**Tuning the density of ZrHf2O6 (P-3m1) by pressure**

At what pressure is the density of ZrHf2O6 (P-3m1) equal to 9.50 g/cm³, within 0.02 g/cm³? r2SCAN calculations in VASP 6.6.1 give the answer. The search is limited to 0, 5, 10 and 15 GPa, as runs at other settings are not possible.

The search starts at 0 GPa, with a result of 9.34 g/cm³. The current value is too low. It is known that pressure raises the density. This points to 10 GPa, and the run there gives 9.67 g/cm³. A straight line through the two latest runs points to about 4.8 GPa. The run at 5 GPa, closest to it, gives 9.51 g/cm³. This meets the target of 9.50 g/cm³ within the tolerance, and the search ends after three runs.